The task is to find which of 13 crystals that contain zinc has a formation energy of -1.3994 eV/atom, within 0.0700 eV/atom. The formation energy is calculated for one candidate at a time, with PBEsol in Quantum ESPRESSO.

For all candidates, the mean atomic mass is known in advance. The values follow.

```
candidate      structure  mean atomic mass (u)
Zn3TeSeS            P3m1                    72
CaZn2As2           P-3m1                    64
ZnGeN2            Pna2_1                    42
MgZn3Ge4O12           C2                    35
ZnHgS2            P6_3mc                    83
CaZn5O6             P3m1                    39
Zn2SeS             F-43m                    60
ZnSn2F6             Immm                    46
MgZn4Cd3O8          R-3m                    47
La2Zn3Ni4Ge3      P6/mmm                    77
TiZn2Co           P4/mmm                    59
ZnSiSbAs      I2_12_12_1                    73
ZnGeO2            P4/nmm                    43
```

Earlier results for crystals that contain zinc show a trend. Those with a higher mean atomic mass mostly have a higher formation energy. This guides the choice. The rule applies only to crystals that contain zinc.

A first calculation for Zn3TeSeS gives -0.5732 eV/atom. This lies above the target. The search moves to a lower mean atomic mass. The candidate is MgZn4Cd3O8 (47 u), and it gives -1.3719 eV/atom. That is the crystal looked for. No further candidates are needed.